We search 9 films with (110) faces that contain oxygen for an electron affinity of 5.0 eV, within 0.2 eV. The calculations use LDA in Quantum ESPRESSO 7.5. One candidate is done at a time. Structures: relaxed first with PBEsol, a separate method. Earlier calculations give the band gap of each candidate:

| candidate | crystal structure | film | band gap (eV) |
|---|---|---|---|
| SnO2(110) | rutile | 16.8 Å | 0.683 |
| CaV2O6(110) | C2/m | 13.7 Å | 2.531 |
| NaHO(110) | P2_1/m | 9.4 Å | 2.830 |
| SiGeO4(110) | I4_1md | 6.5 Å | 2.953 |
| HfO2(110) | I4_1/amd | 7.0 Å | 3.370 |
| GeO2(110) | rutile | 12.5 Å | 1.359 |
| MgZnO2(110) | P4/mmm | 10.6 Å | 1.304 |
| TiO2(110) | rutile | 9.7 Å | 1.387 |
| SiO2(110) | – | 12 Å, O at the surface | 3.892 |

Among films with (110) faces that contain oxygen, earlier results link the two properties. When the band gap is larger, the electron affinity is mostly smaller. The choice follows this. Start with HfO2(110). Result: 2.8 eV. The value falls short. The choice moves to a smaller band gap: TiO2(110), at 1.387 eV. It gives 6.4 eV. Linear estimate from the last two results: a band gap of about 2.158 eV. The nearest remaining candidate is CaV2O6(110) (2.531 eV). Result: 5.1 eV. That is close enough to 5.0 eV. This crystal is the answer.